## Biaxial strain in its plane as a control parameter for the film height of FeI2 (single layer)

We want to find the biaxial strain in its plane at which FeI2 (single layer) has a film height of 3.23 Å, to within 0.01 Å. The calculations are done with PW91 in GPAW 26.7.0. The runs can only be carried out at the following settings: -2.4, -1.2, 0, +1.2 and +2.4 %.

Run 1 is made at −2.4 %. Result: 3.30 Å. Because the opening run was made at an extreme setting and already gave a value that is too high, the search can only move in one direction. We continue with 0 %, which yields 3.23 Å. The result is within the tolerance, which completes the search. In total we made two runs.